Search over thickness of a hydrogen-capped film with (11-20) faces for a wanted minimum direct gap of Si3Sn (R3m)

At which thickness of a hydrogen-capped film with (11-20) faces does the minimum direct gap of Si3Sn (R3m) reach 1.78 eV within 0.03 eV? Determined by calculations with HSE06 in VASP. Geometries come from a relaxation with PBE. Calculations can be run at 6.1, 8.1, 10.2 and 12.2 Å and at no other settings.

The first run, at 10.2 Å, gives 1.63 eV. Too low. One run does not show which way to go, so a second run at 12.2 Å: 1.50 eV. The step went the wrong way. Reversing to 8.1 Å gives 1.80 eV. The search is complete after three runs, as this result lies within tolerance.